Which pressure gives KCl (rock salt) a mean nearest-neighbour distance of 3.05 Å, within 0.01 Å, is the question here, and calculations with MACE-MPA-0 in MACE 0.3.16 settle it. Only the settings 0, 1, 2, 3 and 4 GPa enter the calculations, so the answer must come from among them.

Starting at 0 GPa, we find 3.20 Å. The current result is too high, and pressure usually brings the atoms closer together. The next run therefore uses 2 GPa and yields 3.09 Å. The two most recent runs define a straight line that meets the target at about 2.7 GPa. The run at 3 GPa, the nearest available setting, gives 3.05 Å. This meets the target of 3.05 Å within the tolerance, so no further runs are needed.

The next table sets out each of these runs in the order in which they were performed.

| pressure (GPa) | mean nearest-neighbour distance (Å) |
|---|---|
| 0 | 3.20 |
| 2 | 3.09 |
| 3 | 3.05 |